**Finding the pressure that gives Na3CuI4 (R-3m) the wanted band gap**

At which pressure does the band gap of Na3CuI4 (R-3m) reach 2.073 eV, within 0.002 eV? We answer this with PBE calculations in SIESTA 5.4.2. We pick the answer from 0, 0.5, 1, 1.5 and 2 GPa, because those are the only settings we can run.

We start at 0 GPa and get 1.961 eV. Our first run sits at an extreme setting, and its value comes out too low. Only settings on one side remain, so we try 1 GPa next, which gives 2.067 eV. Since the last step helps but is too small, we go on to 1.5 GPa and obtain 2.072 eV. That is within the tolerance, so no further runs are needed.